Calculations with PBEsol in the unnamed plane-wave code determine which pressure brings the density of states near the Fermi level of Zr8Mo4CN3 (P-3m1) to 0.84 states/eV per atom, within 0.01 states/eV per atom. The settings at which a run can be performed are 0, 4, 8 and 16 GPa, and no intermediate values are available.

The search starts at 0 GPa, which gives 0.93 states/eV per atom. Because the starting setting lies at the edge of the range and its result is too high, the remaining settings all lie on one side. Of these, 8 GPa is run next and yields 0.90 states/eV per atom. Still short of the target, so the setting is pushed further to 16 GPa. Result: 0.84 states/eV per atom. That lies within the tolerance, so no further run is needed. Total: three runs.